## A target maximum gap near the Fermi level among point defects in crystals that contain gallium

We look for a crystal among 9 point defects in crystals that contain gallium whose maximum gap near the Fermi level is 0.52 eV, to within 0.04 eV. Candidates are calculated one by one with MS2 in GPAW.

Earlier calculations give the distance to the site's neighbours for every candidate, as shown in the following table.

| candidate | crystal structure | defect | mean distance to neighbours (Å) |
|---|---|---|---|
| GaAlN2 | P-4m2 | 25% O | 1.949 |
| Al3GaP2N2 | Pm | Sb-doped, cell of 32 atoms | 2.522 |
| Ga3AsP2 | P3m1 | Si-doped, cell of 24 atoms | 2.401 |
| Ga3Sb2As | Imm2 | Si-doped, cell of 30 atoms | 2.525 |
| GaN | wurtzite | P-doped, cell of 36 atoms | 2.241 |
| Al2GaN3 | P3m1 | As-doped, cell of 24 atoms | 2.234 |
| Al3Ga3InP7 | Cm | 16.7% Ge | 2.382 |
| Ga3InAs4 | P-43m | 25% Si | 2.467 |
| GaIn2P3 | I-4m2 | S-doped, cell of 30 atoms | 2.615 |

We rely on a trend seen in earlier results for point defects in crystals that contain gallium. Those with a larger distance to the site's neighbours mostly have a smaller maximum gap near the Fermi level.

1. First we calculate Si-doped Ga3Sb2As, which gives 0.26 eV.
2. Since the value falls short of the target, Si-doped Ga3AsP2 was taken next because of its smaller distance to the site's neighbours of 2.401 Å. The result is 1.43 eV.
3. From a linear estimate based on the last two results, the target should lie at a distance to the site's neighbours of roughly 2.497 Å. We take Sb-doped Al3GaP2N2, whose distance to the site's neighbours of 2.522 Å is nearest, and get 0.50 eV.

The search therefore ends with this crystal.